This example shows how to search for the pressure that brings the elastic constant C44 of TiPtGe (half-Heusler) to 93.39 GPa, within 0.40 GPa. Each run is a PBEsol calculation in VASP. You cannot pick any setting you like, though. A run can be carried out at 0, 3, 6 and 12 GPa only.

Starting at 0 GPa, we obtain 85.14 GPa. As the first run was made at an end of the range and fell short, there is just one direction left to explore. Trying 3 GPa gives 87.45 GPa. Using a linear estimate based on the last two runs, the target should lie at about 10.7 GPa. We try 12 GPa, the nearest available setting, which gives 93.18 GPa. That falls within the tolerance, and the search is complete.